We calculate the net spin moment per atom of 12 crystals that contain iron with r2SCAN in VASP, one candidate at a time, until one comes within 0.06 μB of 0.64 μB. Before these calculations, the crystal structures had been relaxed with PBE.

Here is the density of states near the Fermi level for each candidate, as found in earlier calculations.

| candidate | structure | DOS within 0.2 eV of the Fermi level (states/eV per atom) |
|---|---|---|
| AlFe2B2 | Cmmm | 0.148 |
| NdFeO3 | cubic perovskite | 1.439 |
| Fe5Co | P-3m1 | 0.766 |
| Fe2As | P4/nmm | 0.671 |
| FeRu2Si | Heusler | 0.467 |
| Ba2TaFeO6 | P4/mmm | 0.139 |
| Fe2Co4SiPb | R-3m | 0.472 |
| FeSb2 | Pnnm | 0.399 |
| FeCo3 | Pmm2 | 1.080 |
| FeNiAu2 | P4/mmm | 0.605 |
| KFeSe2 | C2/c | 0.308 |
| KScFe2O4 | P4/mmm | 0.214 |

Previous results for crystals that contain iron show net spin moment per atom mostly increasing with density of states near the Fermi level, so the candidates are chosen with that in mind.

To begin, we calculate KFeSe2 and obtain 0.75 μB. Above target. Going to a lower density of states near the Fermi level, we calculate KScFe2O4 (0.214 states/eV per atom) and get 0.89 μB. The result for KScFe2O4 moved away from the target, against the rule of thumb, so density of states near the Fermi level is clearly not the only thing that matters. We need to come down, so we try Ba2TaFeO6, whose density of states near the Fermi level of 0.139 states/eV per atom is lower. The calculation gives 0.47 μB. Too low, so we pick a candidate with a higher density of states near the Fermi level. AlFe2B2 has 0.148 states/eV per atom and gives 0.60 μB. That matches 0.64 μB within the tolerance, so this crystal is the one, found after four runs.